Calculations with MACE-MPA-0, carried out in MACE 0.3.16 for one candidate after another, are used to find which of 13 crystals of space group C2 that contain selenium has a Debye temperature of 135.3 K within 9.0 K. As a guide, the known mean atomic mass of each candidate is collected in the table that follows.

```
candidate	mean atomic mass (u)
GaTlTeSe	120.17
GaInTeSe	97.78
Li2ZnSiSe2S2	41.18
Al2Ag2Se3S	67.33
ZnCu2SiSe2S2	55.33
CaCu2GeSe2S2	57.73
Li2Al2SeS3	30.37
CdCu2GeSe2S2	66.77
Zn2Cu4GeSnSe8	75.50
K2FeCoSe4	63.61
Si3Se2O4	34.02
AlGaCu2Te2Se2	79.62
K6TaNbSe16	73.83
```

Among crystals of space group C2 that contain selenium, a higher mean atomic mass has mostly gone together with a lower Debye temperature in earlier results, and the search makes use of this.

Calculated first, Zn2Cu4GeSnSe8 has a Debye temperature of 238.6 K.

Above the target as it is, this result calls for a crystal with a higher mean atomic mass. The choice falls on GaInTeSe, with 97.78 u, which gives 141.2 K.

That matches the target of 135.3 K within the tolerance, so this is the crystal that was looked for.